### Finding the share of Si replaced by Sn that gives Si2GeN4 (I-42d) a wanted band gap

At which share of Si replaced by Sn does Si2GeN4 (I-42d) have a band gap of 1.6 eV, within 0.2 eV? We answer this question with HSE06@PBE calculations in GPAW 26.7.0. The calculations use crystal structures that we relax beforehand with PBEsol. The calculations are possible at 0, 25, 50, 75 and 100 % and at no other setting.

The search starts at 75 %, where the result is 2.1 eV.
We are above the target but cannot yet tell which way to go, so we run at 50 % as well. This gives 3.0 eV.
From a linear estimate based on the last two runs, we expect the target near 89 %. We run at 100 %, the closest available setting, and obtain 1.7 eV.
We reach the target at 100 %, with a result of 1.7 eV, after three runs.